# Finding a crystal with the right band gap among crystals of two elements

Among 11 crystals of two elements, we are looking for one with a band gap of 1.606 eV, within 0.200 eV. We compute the band gap for one crystal after another, using HSE06 in the unnamed code. The crystal structures were relaxed beforehand with PBE, and these calculations start from those structures. Here is the mean atomic mass of each candidate, known before the search starts.

| candidate | structure | mean atomic mass (u) |
|---|---|---|
| HgSe | zinc blende | 139.78 |
| GaP | zinc blende | 50.35 |
| WO3 | P4/nmm | 57.96 |
| ZrO2 | P2_1/c | 41.07 |
| RuO2 | rutile | 44.36 |
| YbSe | rock salt | 126.01 |
| In2O | Pn-3m | 81.88 |
| ZnTe | rock salt | 96.49 |
| Ge3P4 | Fd-3m | 48.83 |
| Nb2O5 | Pbam | 37.97 |
| ZnO | P6_3mc | 40.69 |

To choose the next candidate, we lean on earlier results for crystals of two elements, which show that those with a higher mean atomic mass mostly have a smaller band gap.

1. The first candidate is ZnTe, which gives 0.000 eV.
2. This is below the target. The next crystal is WO3, whose mean atomic mass of 57.96 u is lower. It gives 1.696 eV.

This result is close enough to 1.606 eV, which makes it the crystal we were after.